A target minimum optical phonon frequency among crystals of space group Pnma

This exercise looks for a minimum optical phonon frequency of 144.8 cm⁻¹, within 5.0 cm⁻¹, among 13 crystals of space group Pnma. Candidates are run one after the other with PBEsol in VASP.

For each candidate the bulk modulus is already known from previous calculations, as shown below.

| candidate | bulk modulus (GPa) |
|---|---|
| Mg2Ge | 55.2 |
| NiSi | 184.3 |
| TlAgSe | 53.5 |
| YGaO3 | 191.8 |
| MgH2 | 66.2 |
| TiB | 218.3 |
| Sr2Si | 30.8 |
| SrZrO3 | 160.7 |
| ZrPdSi | 176.7 |
| ZrPtSi | 200.1 |
| AlInTe2 | 20.1 |
| AgAsS | 57.9 |
| LiMgAs | 46.9 |

For crystals of space group Pnma, earlier results link a higher bulk modulus to a higher minimum optical phonon frequency in most cases. The choice of candidates follows this rule.

The first candidate is SrZrO3. Its minimum optical phonon frequency comes out as 94.1 cm⁻¹.

Since the value is below the target, the next choice is TiB, whose bulk modulus is higher at 218.3 GPa. The result is 254.7 cm⁻¹.

A straight line through the last two results puts the target at a bulk modulus of about 178.9 GPa. Of those left, ZrPdSi comes nearest (176.7 GPa), and it gives 110.0 cm⁻¹.

The last two results, joined by a straight line, point to a bulk modulus near 186.7 GPa. Running NiSi, whose bulk modulus of 184.3 GPa is the nearest among those left, gives 155.7 cm⁻¹.

The search ends without a match. Based on the results so far and the search rule, the wanted crystal should have a bulk modulus between 176.7 GPa and 184.3 GPa, but none of the untried candidates falls in that range. The closest result came from NiSi, with 155.7 cm⁻¹.